Which strain along [001] under uniaxial stress gives NiGe (Pnma) the density we want

You want to know what strain along [001] under uniaxial stress brings the density of NiGe (Pnma) to 8.544 g/cm³, give or take 0.006 g/cm³. I find out with LDA in CP2K. Keep in mind that the setup allows -2, -1, 0, +1 and +2 % and nothing else.

At 0 %, the first run comes out at 8.607 g/cm³. So far the value comes out too high. I choose +1 % next because stretching a crystal usually lowers its density, and it gives 8.576 g/cm³. A straight line through the last two runs reaches the target at about +2.0 %. The nearest setting available is +2 %, and it gives 8.546 g/cm³. This lies within the tolerance, so I stop the search.